Calculations with PET-OMat-S in UPET were run on one candidate at a time to find which of 14 crystals of four elements had an elastic constant C44 of 87 GPa, within 3 GPa. Values of mean nearest-neighbour distance for each candidate, taken from earlier calculations, were as follows.

```
candidate   structure  mean nearest-neighbour distance (Å)
KYBr2Cl2          R3m                               2.8843
AlGaIn2As4       P3m1                               2.5536
ZnSnSeS        P4/mmm                               2.7785
Hf2TiVN4       I4/mmm                               2.1853
Li4InAgSn2       R-3m                               2.8345
HfTiAl3C4       P-6m2                               2.0753
Cs2BaTiS4       P-3m1                               2.9774
NiPd2IrSi2       P3m1                               2.4028
Na2Al2SiSn       P4mm                               2.8299
Ca2TiRuO6      P4/mmm                               2.0985
Y2Sc6CN         Fm-3m                               2.5173
Al6Ni2CuPt       P3m1                               2.4320
AlCdSbS           R3m                               2.4810
MgScBiSb       P4/nmm                               3.0686
```

Among crystals of four elements, a larger mean nearest-neighbour distance had mostly gone with a lower elastic constant C44 in earlier results, and the choice was guided by this.

For the first candidate, HfTiAl3C4, the calculated elastic constant C44 was 154 GPa. To bring the value down toward the target, AlGaIn2As4 was taken next for its larger mean nearest-neighbour distance of 2.5536 Å. The result was 26 GPa. A straight line through the last two results gave about 2.3257 Å for the mean nearest-neighbour distance at the target. The candidate left closest to this was NiPd2IrSi2, at 2.4028 Å, and it gave 61 GPa. The last two results, joined by a straight line, suggested a mean nearest-neighbour distance of about 2.2908 Å. The next run was therefore for Hf2TiVN4, at 2.1853 Å, and gave 96 GPa. The search ended without a match. Based on the results so far and the rule that guided the search, the wanted crystal was expected to have a mean nearest-neighbour distance between 2.1853 Å and 2.4028 Å, but none of the untried candidates fell in that range. The closest result was that of Hf2TiVN4, at 96 GPa.